The question is at which strain along [11-20] under uniaxial stress the volume per atom of GaCuO2 (R-3m) reaches 11.39 Å³, within 0.01 Å³. Calculations with PET-OMat-S in UPET answer it. Runs are available only at the following settings: -0.75, 0, +0.75 and +1.5 %.

At -0.75 % the result is 11.34 Å³.

It is known that stretching a crystal usually gives it more volume. The value reached so far is too low. The next run therefore uses 0 %. Its result is 11.39 Å³.

This lies within the tolerance, and the search ends.